Which of 14 crystals that contain strontium has an effective electron mass of 0.682 mₑ, to within 0.020 mₑ? Calculations with PBE in VASP 6.6.1, one candidate at a time, answer this. For the structures, we used geometries relaxed with PBEsol. Earlier calculations provide the minimum direct gap for every candidate, shown here.

| candidate | structure | minimum direct gap (eV) |
|---|---|---|
| Sr2ZrHfO6 | Amm2 | 3.940 |
| BaSrTi2O6 | Pm | 2.227 |
| BaSrZr2O6 | Fm-3m | 3.295 |
| BaSrIn2As2 | Pm | 0.827 |
| SrZrO3 | Pnma | 3.843 |
| Sr2ZrPbO6 | Pmm2 | 1.504 |
| BaSrHfPbO6 | F-43m | 2.553 |
| SrLi4Se2I2 | P4/mmm | 2.078 |
| SrCaO2 | Pnma | 3.233 |
| Ba3SrZr2Pb2O12 | I4mm | 0.722 |
| Sr2HfTiO6 | P4/m | 2.700 |
| SrZrAl2O6 | R32 | 3.642 |
| Sr2HfSnO6 | I4/m | 4.292 |
| SrZnNF | P4/nmm | 1.434 |

Among crystals that contain strontium, a larger minimum direct gap has mostly gone with a larger effective electron mass in earlier results. We use this to choose the next candidate.

1. A first calculation, for Sr2ZrPbO6, yields an effective electron mass of 0.302 mₑ.
2. Too low, then, so we look for a larger minimum direct gap and pick BaSrHfPbO6 (2.553 eV). The result is 0.326 mₑ.
3. This is below the target, so we move to a crystal with a larger minimum direct gap, namely SrZrAl2O6 (3.642 eV), which gives 1.856 mₑ.
4. The last two results, taken on a straight line, reach the target at a minimum direct gap of approximately 2.806 eV. The candidate closest to this value is Sr2HfTiO6 (2.700 eV), for which the result is 0.669 mₑ.

That matches the target of 0.682 mₑ, and the search stops after four runs.